### Which of the crystals of three elements has the wanted minimum direct gap

Here the question is which of 13 crystals of three elements gives a minimum direct gap of 1.30 eV. A deviation of 0.10 eV is allowed. The minimum direct gap is calculated candidate by candidate, using r2SCAN+rVV10 in VASP 6.6.1.

The table below shows the volume per atom for each candidate. These values come from earlier calculations.

| candidate | structure | volume per atom (Å³) |
|---|---|---|
| LaHS | P4/nmm | 18.006 |
| AlBN2 | Pmm2 | 10.738 |
| GaBN2 | Aem2 | 10.647 |
| AlHO2 | Pmn2_1 | 6.962 |
| SrGeO3 | cubic perovskite | 10.967 |
| MgCd2S3 | Immm | 19.294 |
| Lu2Ge2O5 | P-3m1 | 13.938 |
| LiAlTe2 | P3m1 | 26.230 |
| PbSb2Te4 | R-3m | 33.347 |
| SnPI | P3m1 | 29.453 |
| Sc2CCl2 | P-3m1 | 18.075 |
| Zn3GeO4 | R3m | 12.064 |
| Al5GaSb6 | P-4m2 | 29.206 |

Earlier results cover crystals of three elements. In them, the minimum direct gap is mostly smaller where the volume per atom is larger. This helps decide which candidate to try.

The search begins with SnPI. The minimum direct gap is 1.08 eV. That is too low. So the next crystal should have a smaller volume per atom. The choice is Al5GaSb6, with a volume per atom of 29.206 Å³. It gives 1.25 eV. The search ends here. This crystal is the one sought.